The search varies the biaxial strain in the (11-20) plane until the minimum direct gap of AlInO3 (R32) matches 2.61 eV within 0.01 eV, using PBEsol in VASP 6.6.1. Runs are possible at -0.8, 0, +0.8 and +1.6 % only.

A first run at 0 % returns 2.78 eV.

The value is too high, and a single run gives no direction, so the next run uses +0.8 %. It yields 2.70 eV.

The last two runs, joined by a straight line, point to about +1.70 %. The search takes +1.6 %, the nearest available, and obtains 2.61 eV.

This meets the target of 2.61 eV within the tolerance, so no further run follows.

For reference, the table lists each run in the order in which it was performed.

| strain (%) | minimum direct gap (eV) |
|---|---|
| 0 | 2.78 |
| 0.8 | 2.70 |
| 1.6 | 2.61 |